# Reaching a set density in TaNb3N4 (Pmm2) by changing the strain along [010] under uniaxial stress

The question is at which strain along [010] under uniaxial stress the density of TaNb3N4 (Pmm2) reaches 9.805 g/cm³, within 0.009 g/cm³. We answer it with CHGNet 0.3.0+D3(BJ) calculations in the chgnet package. Any run has to use one of -3, -1.5, 0, +1.5 and +3 %. Settings in between are not available.

Starting from 0 %, we obtain 9.893 g/cm³.

The value so far is too high. Since stretching a crystal usually lowers its density, the next setting to try is +3 %, and it gives 9.808 g/cm³.

That is within the tolerance, so the search stops here.